Among 9 crystals of space group Pm-3m, one with a Debye temperature of 252.1 K within 20.0 K is sought. Candidates are calculated one after another using PET-OMAD-S in UPET. Each candidate's mean nearest-neighbour distance has been determined in earlier calculations. The values are as follows.

```
candidate  mean nearest-neighbour distance (Å)
CsK3I4                                   3.609
Na8Se3O                                  2.680
NaAg3Cl4                                 2.736
HgPb3F8                                  2.464
ZrNb3C4                                  2.250
Ge                                       2.662
Ti3AlN4                                  2.093
Li8Se3S                                  2.511
Mg4TeS3                                  2.701
```

In earlier work on crystals of space group Pm-3m, crystals with a larger mean nearest-neighbour distance were mostly found to have a lower Debye temperature. The search uses this tendency to select candidates.

The first candidate is CsK3I4, with a Debye temperature of 112.3 K.

This is too low, so a crystal with a smaller mean nearest-neighbour distance is taken next: NaAg3Cl4, whose mean nearest-neighbour distance is 2.736 Å. It gives 181.9 K.

Since the result is too low, Ge is chosen next for its smaller mean nearest-neighbour distance (2.662 Å). Its calculation yields 254.7 K.

This crystal thus meets the target of 252.1 K within the tolerance and ends the search after three runs.